The question is which pressure gives AlGaO3 (Cm) a mean nearest-neighbour distance of 1.8211 Å, allowing 0.0007 Å. It is settled by PBEsol calculations in VASP 6.6.1. The data cover the settings 0, 1.5, 3 and 6 GPa and no others.

The first run, at 6 GPa, gives 1.8127 Å. It is known that pressure usually brings the atoms closer together. With the current value too low, the next run uses 1.5 GPa and yields 1.8234 Å. On a straight line through the previous two results the target falls at about 2.5 GPa. Running at 3 GPa, the nearest setting, gives 1.8197 Å. The target of 1.8211 Å lies between the results for the neighbouring settings 1.5 GPa and 3 GPa, but neither result is within the tolerance. The closest is 3 GPa, with 1.8197 Å. A straight line between the two results reaches the target at about 2.4 GPa.